### Screening of crystals that contain yttrium for a target band gap

Among 9 crystals that contain yttrium, one with a band gap of 1.3 eV, within 0.2 eV, is to be found. Candidates are calculated one at a time with PBE in Quantum ESPRESSO 7.5.

Values of volume per atom from earlier calculations are given for each candidate in the table below.

```
candidate   structure  volume per atom (Å³)
YScInN3          P3m1                  13.1
YAl2Ge2         P-3m1                  21.1
YIn4N5           Immm                  13.4
YAl2P          P6_222                  20.8
YScO3            Pnma                  12.5
Y2AlGaO6        P-6m2                  12.4
La3YO6           P3m1                  16.0
YTl3       Cu3Au type                  27.1
Y6ScInN8         P2/m                  14.1
```

Earlier results for crystals that contain yttrium show that those with a larger volume per atom mostly have a smaller band gap. This was used to guide the choice.

First candidate: YIn4N5. Result: 0.0 eV.

Too low. Next comes Y2AlGaO6, whose volume per atom is smaller (12.4 Å³). Result: 2.8 eV.

From a straight line through the two latest results, a volume per atom of about 12.9 Å³ is expected to meet the target. YScInN3, with 13.1 Å³, is nearest among the remaining ones. Result: 1.2 eV.

The target of 1.3 eV is met by this crystal. The search is complete after three runs.